Which of 13 crystals that contain selenium has a Fermi velocity of 2.954 ×10⁵ m/s, within 0.100 ×10⁵ m/s? We calculate the Fermi velocity for one candidate at a time, with PBE in CP2K. Structures come from an earlier relaxation with PBEsol.

The candidates and their known mean atomic masses are listed below.

```
candidate           mean atomic mass (u)
LiTiSe2 (P-3m1)                     53.2
PdSe (zinc blende)                  92.7
TaPbSe2 (P-6m2)                    136.5
MnSe (NiAs type)                    67.0
NaVSe2 (R-3m)                       58.0
CoSe (NiAs type)                    69.0
CoHgSeO (P3m1)                      88.6
Zr2SeC (R-3m)                       68.4
CrSe (NiAs type)                    65.5
PdSe (NiAs type)                    92.7
SrTaSe2 (P-6m2)                    106.6
ZnCrSe2 (P3m1)                      68.8
CoPdSeO (R3m)                       65.1
```

For crystals that contain selenium, earlier results link a higher mean atomic mass mostly to a higher Fermi velocity. The next candidate is chosen accordingly.

The first calculation, for CoHgSeO, gives 3.923 ×10⁵ m/s.

Too high. We move to a lower mean atomic mass and take CoSe (69.0 u), which gives 3.185 ×10⁵ m/s.

A straight line through the last two results puts the target at a mean atomic mass of about 62.9 u. Of the remaining candidates, CoPdSeO comes nearest (65.1 u) and gives 2.033 ×10⁵ m/s.

The value falls short, so we choose a higher mean atomic mass. ZnCrSe2, with 68.8 u, gives 3.017 ×10⁵ m/s.

This crystal is therefore the one looked for. Search complete after four runs.